For HfNiSn (half-Heusler), we search for the share of Hf replaced by Ti that gives a maximum zone-centre vibration frequency of 238.25 cm⁻¹ within 1.00 cm⁻¹. The calculations use PBEsol in VASP 6.6.1. Calculations are possible at 0, 25, 50, 75 and 100 % and at no intermediate or further settings.

The first run, at 75 %, gives 261.27 cm⁻¹. Since the result is too high and one run does not fix the direction, a second run follows at 100 %. It gives 265.65 cm⁻¹. The result moves away from the target. A run on the other side, at 50 %, gives 254.06 cm⁻¹. We move further in the same direction, to 25 %, since the last step falls short. This yields 245.46 cm⁻¹. The last two runs, joined by a straight line, point to about 4 %. At 0 %, the nearest available setting, the result is 238.55 cm⁻¹. The result meets the target within the tolerance, and the search stops after five runs.